## Screening crystals that contain silicon by elastic constant C33

Which of 16 crystals that contain silicon comes to an elastic constant C33 of 432 GPa, give or take 20 GPa? To find out, PET-MAD-S 1.6 calculations in UPET are run for one candidate at a time. Earlier calculations have already provided the volume per atom of every candidate, summarised in the table that follows.

| candidate | structure | volume per atom (Å³) |
|---|---|---|
| Si3Ge2Sn | P3m1 | 23.188 |
| SrSiN2 | P4/nmm | 12.563 |
| Si14GeSn | P-42m | 21.114 |
| Cu2HgSiS4 | I-42m | 19.204 |
| ZrSiO | P4/nmm | 13.269 |
| YNi2Si2 | I4/mmm | 14.781 |
| Si3Ge4Sn2C | R3m | 21.774 |
| WSi2 | I4/mmm | 13.334 |
| Si5GeC4 | R3m | 12.645 |
| CdSiAs2 | R3m | 24.962 |
| Cu2HgSiSe4 | I-4 | 22.682 |
| W2SiC | P-6m2 | 12.500 |
| HfTa2SiC4 | P3m1 | 13.574 |
| SiO2 | P4_12_12 | 14.366 |
| HfSi5C6 | P3m1 | 11.252 |
| Si3Ge3N8 | R-3m | 9.031 |

The choice is guided by earlier results for crystals that contain silicon, in which the elastic constant C33 mostly falls as the volume per atom rises.

Starting with Si3Ge4Sn2C, the calculation gives 164 GPa.

To bring the result up, a crystal with a smaller volume per atom is needed, and SiO2, with a volume per atom of 14.366 Å³, gives 55 GPa.

Contrary to the rule of thumb, SiO2 took the result further from the target, which shows that the volume per atom does not decide the matter alone. The search goes on. Since the result lies below the target, the next candidate should have a smaller volume per atom. The crystal Si3Ge3N8, with 9.031 Å³, gives 646 GPa.

A straight line through the last two results puts the target at a volume per atom of about 10.963 Å³. Of the candidates left, HfSi5C6 comes nearest, at 11.252 Å³, and gives 477 GPa.

A linear estimate through the previous two points places the target at a volume per atom near 11.843 Å³. Of the untried candidates, W2SiC with 12.500 Å³ lies closest and comes out at 444 GPa.

The value is close enough to the target of 432 GPa, so the search ends with this crystal.